### Setting the mean nearest-neighbour distance of PdPtSe2S2 (single layer) by variation of share of Se replaced by Te

For PdPtSe2S2 (single layer), the share of Se replaced by Te is varied until the mean nearest-neighbour distance comes to 2.281 Å within 0.004 Å. Method: PBEsol, program: GPAW 26.7.0. The available settings are limited to 0, 25, 50, 75 and 100 %.

The search begins at 50 %, which gives 2.321 Å. Result too high. A second setting, 0 %, is tested to fix the direction. It gives 2.282 Å. This falls within the tolerance, so no further settings were tried.